### Mean nearest-neighbour distance of Nb2WMoSe8 (Pmm2) versus biaxial strain in the (010) plane: search for a target value

The aim is to find the biaxial strain in the (010) plane at which the mean nearest-neighbour distance of Nb2WMoSe8 (Pmm2) reaches 2.5456 Å, within 0.0006 Å. Calculations with r2SCAN+D3(BJ) in VASP 6.6.1 are used. Results can be obtained for -1, -0.5, 0, +0.5 and +1 %, but not for intermediate or other settings.

The first run, at 0 %, gives 2.5442 Å.

As the value is too low and stretching a crystal usually moves its atoms apart, the next run uses +0.5 %. The result is 2.5472 Å.

Settings 0 % and +0.5 % are neighbours, and their results lie on either side of the target, 2.5456 Å. Neither is within tolerance, so no setting qualifies. The closest result is 2.5442 Å, for 0 %, and a straight line between the two reaches the target at about +0.23 %.